In this example we had 10 crystals of space group I-4 and wanted to find one with an effective hole mass of 1.1 mₑ, within 0.1 mₑ. We calculated the effective hole mass with PBEsol in the unnamed code, one candidate at a time.

The band gap of each candidate was already known from earlier calculations. We listed these values in the table below.

```
candidate   band gap (eV)
Be2GeSnAs4            0.6
Al4GaSb5              1.0
ZnGa2Se4              1.5
CaMgSi2P4             1.0
Zn4BeSe5              1.7
Zn2SiSnP4             1.1
K2GaInS4              2.2
Al4GaP5               1.5
AlPO4                 5.8
Al4GaAs5              1.3
```

Among crystals of space group I-4, a larger band gap had mostly gone together with a larger effective hole mass in earlier results. This pattern helped us decide which candidate to try. We began with Zn2SiSnP4 and obtained an effective hole mass of 0.2 mₑ. The result was below the target. We therefore picked Zn4BeSe5, with a larger band gap of 1.7 eV, and got 0.3 mₑ. Too low. We moved to a crystal with a larger band gap and chose K2GaInS4, at 2.2 eV. Its result was 0.7 mₑ. The last value was too low, so we looked for a larger band gap. With 5.8 eV, AlPO4 fit, and it gave 4.2 mₑ. The results and the rule behind the search told us that the wanted crystal should have a band gap between 2.2 eV and 5.8 eV. Since no candidate we had not yet tried lay in that range, we stopped there. Of the crystals we computed, K2GaInS4 came closest, with a value of 0.7 mₑ.